At which biaxial strain in the (0001) plane does the band gap of Se (P3_121) reach 0.68 eV, within 0.03 eV? HSE06@PBE calculations in GPAW 26.7.0 answer this. A relaxation with PBE+D3(BJ) provides the crystal structures used here. Runs are possible at -2.4, -1.2, 0, +1.2 and +2.4 %, and at no other setting.

At +2.4 %, the first calculation yields 1.25 eV. We start at the end of the available settings, and the value comes out too high. The remaining settings all lie on one side, so we take 0 % next and find 0.96 eV. Through the last two results, a straight line hits the target near −2.3 %. At −2.4 %, the nearest setting we can use, we get 0.70 eV. With this run the target 0.68 eV is met within the tolerance. The search is complete after three runs.

Below, the runs appear in the order in which we perform them.

```
strain (%),band gap (eV)
2.4,1.25
0,0.96
-2.4,0.70
```